# Selection by electron affinity from films that contain oxygen

For 9 films that contain oxygen I look for an electron affinity of 5.890 eV, allowing 0.090 eV. The electron affinity is calculated in VASP 6.6.1 with BLYP, one candidate after another. The structures used here had been relaxed beforehand with r2SCAN, not with the method of the calculations themselves. Earlier calculations give the following values of band gap for the candidates.

| candidate | crystal structure | film | band gap (eV) |
|---|---|---|---|
| KClO3(010) | P2_1/m | 11.2 Å | 5.322 |
| CdO(11-20) | wurtzite | 7.3 Å | 0.732 |
| TaRhO4(110) | I4_1md | 9.5 Å | 0.469 |
| MgTaNbO6(100) | P-42_1m | 9.5 Å | 2.831 |
| Nb2O5(010) | Pmmn | 19.3 Å | 1.258 |
| Sc2HfGeO7(010) | Cm | 8.8 Å | 3.877 |
| AgReO4(001) | I4_1/a | 8.5 Å | 1.947 |
| YNbO4(001) | P2/c | 10.5 Å | 3.533 |
| MgZnO2(11-20) | R3m | 8.1 Å | 1.942 |

Among films that contain oxygen, a larger band gap has mostly gone with a smaller electron affinity in earlier results. I let this guide which candidate to try.

A first calculation, for KClO3(010), gives an electron affinity of 1.327 eV. Too low. I therefore pick TaRhO4(110), whose band gap is smaller at 0.469 eV, and obtain 5.871 eV. This crystal fits 5.890 eV, and it ends the search after two runs.